### Identification of a crystal with a specified Debye temperature among crystals that contain indium

The Debye temperature of 14 crystals that contain indium is computed candidate by candidate at the PET-OMat-S level in UPET 0.3.1 until a value of 155.4 K within 10.0 K is obtained. Earlier calculations provide the mean nearest-neighbour distance of every candidate, and these values are collected below.

| candidate | structure | mean nearest-neighbour distance (Å) |
|---|---|---|
| InNi4Ge | P-6m2 | 2.4381 |
| AlIn3N4 | Pm | 2.0389 |
| TiIn3O6 | R3 | 2.0771 |
| AlGa2InSb4 | P-4m2 | 2.7231 |
| AlGaIn2N4 | P-42m | 1.9981 |
| Ga4InN5 | R-3m | 2.1674 |
| Al2In5Sb2P5 | R3m | 2.5345 |
| InCu4Bi | F-43m | 2.7384 |
| Al2In2SbP3 | Amm2 | 2.4887 |
| In8Co2AgAu | P422 | 2.8403 |
| GaIn2N3 | I4/mmm | 2.2032 |
| AlIn3Co2Ni2 | I4mm | 2.6245 |
| In3As2P | P3m1 | 2.6292 |
| In2AsP | Pm | 2.6117 |

Among crystals that contain indium, a lower Debye temperature has mostly been found together with a larger mean nearest-neighbour distance in earlier work. The selection is guided accordingly.

For AlIn3N4, chosen as the starting candidate, the Debye temperature is found to be 446.4 K.

The value exceeds the target, so a candidate with a larger mean nearest-neighbour distance is chosen. For In3As2P (2.6292 Å), 252.8 K is obtained.

The result lies above the target, and the next candidate is therefore In8Co2AgAu, whose mean nearest-neighbour distance is larger at 2.8403 Å. A value of 161.1 K is obtained.

This result is within the tolerance, so this crystal was identified as the one sought.